Among 12 crystals that contain aluminium, we seek one whose shear modulus is 54 GPa, to within 3 GPa. Runs in VASP with LDA give the shear modulus candidate by candidate. The formation energy of each candidate is known from earlier calculations and appears below.

| candidate | structure | formation energy (eV/atom) |
|---|---|---|
| Al3Rh | Cu3Au type | −0.50 |
| Sc3AlSi | Pm-3m | −0.12 |
| YSc2AlN4 | P2/m | −1.90 |
| AlGaIn2SbAs3 | Pmm2 | −0.23 |
| AlGa2Sb3 | P3m1 | −0.12 |
| AlB3As2P2 | R3m | −0.13 |
| VAlO4 | Cmcm | −2.98 |
| Al3In3As5P | P3m1 | −0.32 |
| Al2CoCu | P4/mmm | −0.47 |
| Al2In3AsP4 | R3m | −0.33 |
| Al3Ni4Ge | Im-3m | −0.59 |
| ScAlO3 | R32 | −3.64 |

For crystals that contain aluminium, earlier results link a higher formation energy to a lower shear modulus in most cases. The search uses this to pick candidates. The search begins with ScAlO3, whose shear modulus is 112 GPa. That is too high, so the next candidate has a higher formation energy: Al3Ni4Ge, at −0.59 eV/atom. It gives 70 GPa. Since the value is too high, we choose Sc3AlSi, whose formation energy is higher at −0.12 eV/atom. Its result is 43 GPa. From a straight line through the last two points, the target falls at a formation energy of about −0.31 eV/atom. We take Al3In3As5P (−0.32 eV/atom), the nearest one left, and get 34 GPa. The result for Al3In3As5P moves away from the target, against the rule of thumb, so the formation energy does not decide everything. Since the value is too low, we choose Al3Rh, whose formation energy is lower at −0.50 eV/atom. Its result is 53 GPa. The result matches the target of 54 GPa within the tolerance. This is the crystal the search looks for.